Search over pressure for the volume per atom of AlN (wurtzite)

Goal: find the pressure at which the volume per atom of AlN (wurtzite) reaches 10.2 Å³, within 0.1 Å³. Calculations with PBE in VASP 6.6.1. The grid of settings is fixed at 0, 2, 4 and 8 GPa, so every run has to use one of these.

The first calculation, at 0 GPa, returns 10.6 Å³.

As pressure lowers the volume per atom, a value that is too high calls for a step toward 4 GPa. That run gives 10.4 Å³.

The last two runs put the target at about 8.0 GPa on a straight line. The closest setting, 8 GPa, gives 10.2 Å³.

10.2 Å³ at 8 GPa is within tolerance. Search closed after three runs.

The table below lists every run from this entry in order of execution.

```
pressure (GPa)  volume per atom (Å³)
0                               10.6
4                               10.4
8                               10.2
```